**How the mean nearest-neighbour distance of Cs2InAgCl6 (Fm-3m) depends on pressure: status of the search**

I am looking for the pressure at which the mean nearest-neighbour distance of Cs2InAgCl6 (Fm-3m) comes to 2.765 Å (within 0.002 Å), using PET-OMat-S+D3(BJ) in UPET 0.3.1. Runs are possible only at 0, 0.5, 1, 1.5 and 2 GPa, so the answer has to come from these settings.

I started at 0 GPa, which gives 2.799 Å. The value so far was too high. Since pressure usually brings the atoms closer together, I moved to 0.5 GPa, on the side this points to, and obtained 2.787 Å. Drawing a straight line through the last two results, I estimate the target at roughly 1.42 GPa. I ran the closest available setting, 1.5 GPa, and got 2.765 Å. This meets the target within the tolerance, so I concluded the search after three runs.